This section looks for a crystal among 16 films that contain chlorine whose ionisation energy is 7.4 eV, give or take 0.1 eV. Candidates are calculated one by one with HSE06@PBE in GPAW. The crystal structures had been relaxed beforehand with r2SCAN. The table below summarizes what earlier calculations give for the band gap of each candidate.

| candidate | crystal structure | film | band gap (eV) |
|---|---|---|---|
| CdHClO(11-20) | P6_3mc | 7.3 Å | 4.6 |
| LiCl(110) | rock salt | 14.3 Å | 6.4 |
| K5Br2Cl3(100) | C2/m | 6.6 Å | 4.4 |
| AgCl(001) | rock salt | 8.2 Å | 2.6 |
| ZrBN2Cl(100) | I-4m2 | 5.9 Å | 3.4 |
| InCl(001) | Cmcm | 6.7 Å | 2.7 |
| KCl(110) | rock salt | 11.0 Å | 5.6 |
| PbCl2(010) | Pnma | 9.0 Å | 4.5 |
| NaCl(001) | rock salt | 14.0 Å | 6.4 |
| YTeCl(11-20) | P6_3mc | 6.4 Å | 2.6 |
| CaCl2(010) | Pnnm | 9.6 Å | 6.8 |
| Rb2TeCl6(111) | Fm-3m | 6.1 Å | 3.5 |
| BaCl2(111) | fluorite | 4.2 Å | 6.4 |
| CsClO3(11-20) | R3m | 9.5 Å | 6.6 |
| Rb2ICl(110) | P4/mmm | 5.8 Å | 4.6 |
| LaCl3(0001) | P6_3/m | 6.6 Å | 6.5 |

For films that contain chlorine, a larger band gap has mostly gone along with a higher ionisation energy in earlier results. That trend guides which candidate to try. Our first calculation, for KCl(110), yields 6.8 eV. That is too low, so we turn to a crystal with a larger band gap: CsClO3(11-20), whose band gap is 6.6 eV. It gives 7.4 eV. This crystal fits the target of 7.4 eV, which ends the search.